At which biaxial strain in the (010) plane does the in-plane stress of TiTaSiGe (Pmm2) come to 1.362 GPa, within 0.200 GPa? This was determined from PET-OMAD-S calculations performed in UPET 0.3.1. Runs are available at -1.6, -0.8, +0.8 and +1.6 % and at no other settings.

At −1.6 %, the initial run gave a value of −2.225 GPa.

The next setting, +0.8 %, was selected on physical grounds: the value so far was too low, and more stretching needs more tensile stress. This run gave 1.289 GPa.

With this value inside the tolerance, the search was concluded.